Using rigid-ion Morse in LAMMPS 22 Jul 2025, we vary the biaxial strain in the (0001) plane for Mg3ZnSi2O8 (R-3m) until its mean nearest-neighbour distance comes to 1.775 Å, within 0.001 Å. We can run the calculations at 0, +0.8, +1.6 and +2.4 %, and at no other settings.

At +1.6 %, the first result is 1.772 Å.

Our value is too low. It is known that stretching a crystal usually moves its atoms apart. Following that, we try +2.4 % and obtain 1.775 Å. That is within the tolerance, which ends the search after two runs.